For Si3Ge3N8 (Pm), the task is to tune the biaxial strain in the (100) plane until the band gap is 2.46 eV, within 0.03 eV. Each setting is calculated with optB88-vdW in VASP. The crystal structures were relaxed beforehand with PBE, a different method from the one used for these values. Only the settings 0, +1, +2 and +3 % are available for runs.

The search begins at 0 %, with a result of 2.98 eV. The first run already used the setting at the end of the range, and its value came out too high. Only settings on one side remain, so the next run used +2 %, which gave 2.66 eV. Drawing a straight line through the last two results puts the target at roughly +3.3 %. The next run was therefore at +3 %, the nearest available setting, and gives 2.47 eV. The value is within the tolerance, and we stopped the search at this point, after three runs in total.

The table below lists all runs described above, in the order in which they were made.

```
strain (%)  band gap (eV)
0                    2.98
2                    2.66
3                    2.47
```